Which of 8 crystals that contain cadmium has a formation energy of -0.8869 eV/atom, within 0.0400 eV/atom? This is answered by calculating the formation energy of one candidate at a time, with PBEsol in VASP. The following table collects the mean nearest-neighbour distance of the candidates, as found in earlier calculations.

| candidate | structure | mean nearest-neighbour distance (Å) |
|---|---|---|
| CdPb2 | I4/mmm | 3.226 |
| MgCdHgTe3 | P3m1 | 2.801 |
| Mg4Cd4Te5Se3 | Pm | 2.676 |
| Zn4CdSe4S | Imm2 | 2.413 |
| Mg4ZnCdO6 | P1 | 1.986 |
| Mn2CdNiSb2 | R3m | 2.568 |
| Al3GaCd2S8 | C2 | 2.301 |
| In2CdSe4 | spinel | 2.674 |

Within crystals that contain cadmium, previous results show a link between the two properties: a larger mean nearest-neighbour distance mostly means a higher formation energy. The next candidate is chosen with this in mind.

The search starts with Mn2CdNiSb2, whose formation energy turns out to be 0.1852 eV/atom. That is above the target. The next candidate therefore has a smaller mean nearest-neighbour distance: Mg4ZnCdO6, at 1.986 Å, which gives -2.2181 eV/atom. A linear estimate from the last two results places the target near a mean nearest-neighbour distance of 2.308 Å. The closest remaining candidate is Al3GaCd2S8, at 2.301 Å. It gives -0.9031 eV/atom. With this result the search is complete. It took three runs in total.